A hunt through crystals of space group P6_3mc for a given longitudinal speed of sound

We look among 11 crystals of space group P6_3mc for a longitudinal speed of sound of 3.218 km/s, within 0.200 km/s. The longitudinal speed of sound is computed for a single candidate at a time, using r2SCAN in VASP 6.6.1.

The mean atomic mass of every candidate is already known. The table lists it.

```
candidate  mean atomic mass (u)
KGeSb                        78
SnC                          65
SiGe                         50
Si2SnC3                      35
Si2GeC3                      27
MgCd2Te3                    105
MgS                          28
KSnSb                        93
CaGe2                        62
KSnP                         63
AlGaInSb3                    96
```

For crystals of space group P6_3mc, earlier results point one way. When the mean atomic mass is higher, the longitudinal speed of sound is mostly lower. That helps decide which candidate to try.

The first candidate is AlGaInSb3. Its longitudinal speed of sound comes out at 4.130 km/s. That is too high. So the next crystal should have a higher mean atomic mass. We pick MgCd2Te3, with 105 u. It gives 3.385 km/s. That is close enough to 3.218 km/s. The search among the crystals ends here.